Using VASP 6.6.1 with PBE, runs at several settings were made to find the biaxial strain in the (0001) plane at which the volume per atom of Mn2NiSnO6 (R3) is 10.67 Å³, within 0.02 Å³. Only the settings -1.5, 0, +1.5 and +3 % were available for the runs.

A first run was made at 0 % and gave 10.81 Å³.

It is known that stretching a crystal usually gives it more volume. As the current value was too high, this pointed towards -1.5 %, and that run returned 10.66 Å³.

Since this result lies within the tolerance, the search was complete after two runs.

By interpolating between the runs, exactly 10.67 Å³ would correspond to a setting of about -1.40 %.